## Exercise: finding a target maximum zone-centre phonon frequency without LO shift among crystals that contain tin

We search 11 crystals that contain tin for a maximum zone-centre phonon frequency without LO shift of 214 cm⁻¹, with a tolerance of 20 cm⁻¹, calculating one candidate at a time with MACE-MPA-0 in MACE.

We already know the mean atomic mass of all the candidates. The values are listed below.

```
candidate,structure,mean atomic mass (u)
Co2Sn3,P-4c2,94.8
Zr3Mn3Sn2,P-6m2,84.5
CuAgPdSn,F-43m,99.1
HfWSn2O8,Pmmm,60.6
Ag2PdSn,F-43m,110.2
Si2SnC3,P3m1,35.2
CdSnO3,R3m,55.8
V4GeSn3,Cm,79.1
ScNbSn2O6,Amm2,47.1
VFe2Sn,Ama2,70.3
SrFe2SnO6,P4/mmm,41.4
```

To guide the choice, we rely on earlier results for crystals that contain tin: where the mean atomic mass is higher, the maximum zone-centre phonon frequency without LO shift is mostly lower.

For Si2SnC3, the first candidate, the calculated maximum zone-centre phonon frequency without LO shift is 806 cm⁻¹.

Since the value is too high, we try Co2Sn3, whose mean atomic mass is higher at 94.8 u. The result is 229 cm⁻¹.

This is the crystal we were looking for, so the search stops here.